I looked for a crystal with a transverse speed of sound of 2.764 km/s, within 0.040 km/s, among 10 crystals that contain bismuth, working through them one at a time with MACE-MPA-0 in MACE.

Earlier calculations give the mean nearest-neighbour distance for every candidate, and I have collected these in the following table.

| candidate | structure | mean nearest-neighbour distance (Å) |
|---|---|---|
| PdPtBiSb | P3m1 | 2.7835 |
| Li4TaNbVBiO12 | R3 | 1.9415 |
| SnPbBi2Cl2O4 | Amm2 | 2.4972 |
| TaPb2BiO6 | R-3 | 2.1681 |
| ZrWBi2O8 | C2 | 2.0299 |
| CuPdSnBi | P3m1 | 2.6987 |
| Lu2BiAs | R-3m | 2.9254 |
| Ca8Bi4SO | Cmmm | 2.7576 |
| BaAuBi | P6_3/mmc | 3.1448 |
| LiAgBi2O6 | R32 | 2.1081 |

The choice was guided by earlier results for crystals that contain bismuth, where those with a larger mean nearest-neighbour distance mostly have a lower transverse speed of sound.

1. The first candidate was SnPbBi2Cl2O4, with a transverse speed of sound of 1.484 km/s.
2. That is too low, so next I took a crystal with a smaller mean nearest-neighbour distance: Li4TaNbVBiO12, whose mean nearest-neighbour distance is 1.9415 Å. It gave 2.740 km/s.

This is therefore the crystal the search was meant to find, reached after two runs.